**Required pressure for a target lattice parameter a in CaMg3Se4 (Cm)**

Task: find the pressure at which the lattice parameter a of CaMg3Se4 (Cm) reaches 13.84 Å, within 0.03 Å. Calculations use HSE06 in the unnamed plane-wave code. The calculations cover 0, 1, 2 and 3 GPa. No other settings are available.

At 0 GPa, the first calculation gives 15.79 Å. The last result was too high. The next step follows because pressure usually shortens the lattice parameters. It is 2 GPa, which gives 13.76 Å. Bracket: 0 GPa to 2 GPa. Next setting inside the bracket: 1 GPa. Result: 13.83 Å. The result is close enough to 13.84 Å. The search ends here, after three runs.